## Which of the crystals that contain aluminium has the wanted shear modulus

Question: which of the 13 crystals that contain aluminium reaches a shear modulus of 36 GPa, within 5 GPa? It is answered by calculating one candidate at a time with PET-OMat-S in UPET.

From earlier calculations, the candidates have the formation energies shown in the table.

```
candidate             formation energy (eV/atom)
Sc2Al2GaN5 (Imm2)                        −1.2879
Al9Pt2 (P2_1/c)                          −0.4762
YAlN2 (P4/mmm)                           −1.0779
ScAlCl6 (R-3)                            −1.9141
Nb3Al7Ru2 (Fmmm)                         −0.2554
AlPt3 (Cu3Au type)                       −0.6958
Al3Ni3CuPt (P4mm)                        −0.5767
YSc6AlN8 (C2/m)                          −1.7824
Ti2AlGa (Pmmm)                           −0.4449
AlIn4Sb5 (R3m)                           −0.1076
Al3In9S14 (Pm)                           −0.5898
Al4In4Bi4As3P (Imm2)                     −0.0877
AlIn3Co2Ni2 (I4mm)                       −0.0911
```

Earlier results for crystals that contain aluminium show that those with a higher formation energy mostly have a lower shear modulus. This guides the choice of the next candidate.

Candidate one, Sc2Al2GaN5, has a shear modulus of 71 GPa.

To bring the value down, AlPt3 is taken next, since its formation energy is higher (−0.6958 eV/atom). The result is 78 GPa.

Contrary to expectation, the value for AlPt3 lies further from the target. Clearly more than formation energy matters, so the search goes on. To bring the value down, Al4In4Bi4As3P is taken next, since its formation energy is higher (−0.0877 eV/atom). The result is 20 GPa.

Next comes Nb3Al7Ru2, whose formation energy of −0.2554 eV/atom is nearest to −0.2555 eV/atom, where a straight line through the last two results reaches the target. It gives 38 GPa.

The search therefore ends here, after four runs, with the crystal that reaches 36 GPa.